# Identifying a crystal with a specified change in volume per atom among point defects in crystals that contain tungsten

We looked for a change in volume per atom of -1.350 %, within 0.080 %, among 11 point defects in crystals that contain tungsten. One candidate at a time was calculated with rev-vdW-DF2 in VASP. For each candidate, the distance to the site's neighbours has been calculated previously. The values are collected below.

```
candidate  crystal structure                                                             defect  mean distance to neighbours (Å)
WMoTe4                 P-6m2  I-doped, +1% biaxial strain in the (0001) plane, cell of 24 atoms                            2.766
WMoTeS3                 P3m1                                          P-doped, cell of 24 atoms                            2.454
W2TeSe2S                P3m1                                                            5.56% P                            2.406
W3MoTe4S4               P3m1                                                             25% Bi                            2.968
W4Te5S3                   Cm                                                             10% Sb                            2.785
W2Te2SeS                P3m1                                                           12.5% Sb                            2.793
NbW2SnS8               P-6m2                                         Te-doped, cell of 36 atoms                            2.799
WMo3Se3S5                 Pm                                         As-doped, cell of 24 atoms                            2.551
NbWSe4                 P-3m1                                         Ta-doped, cell of 36 atoms                            2.595
CrWSe2S2                P3m1                                          N-doped, cell of 24 atoms                            1.877
W2SeS3                    Cm                                          P-doped, cell of 36 atoms                            2.433
```

For point defects in crystals that contain tungsten, earlier results indicate that the change in volume per atom is mostly larger where the distance to the site's neighbours is larger. The choice of candidates follows this trend.

1. Ta-doped NbWSe4 was calculated first and gave a change in volume per atom of 0.649 %.
2. The value was too high. The next candidate, W2TeSe2S with 5.56% P, has a smaller distance to the site's neighbours of 2.406 Å, and it gave -0.537 %.
3. The last result exceeded the target. We therefore moved to a smaller distance to the site's neighbours and calculated N-doped CrWSe2S2 (1.877 Å), obtaining -1.300 %.

It is therefore the crystal that was looked for. The search required three runs.